The task: find the biaxial strain in the (0001) plane that gives SiC (wurtzite) a volume per atom of 10.357 Å³, within 0.020 Å³. We use Tersoff in LAMMPS 22 Jul 2025. The available runs use -0.8, 0, +0.8 and +1.6 %, and nothing lies in between.

Starting at +1.6 %, we find 10.652 Å³. The current result is too high. Since stretching a crystal usually gives it more volume, the next run moves to +0.8 %, which gives 10.502 Å³. The last two runs, joined by a straight line, point to about +0.03 %. At 0 %, the nearest available setting, we find 10.355 Å³. That is close enough to the target of 10.357 Å³, and the search ends here.

We now gather the runs described so far into one table, keeping the order in which they are carried out.

| strain (%) | volume per atom (Å³) |
|---|---|
| 1.6 | 10.652 |
| 0.8 | 10.502 |
| 0 | 10.355 |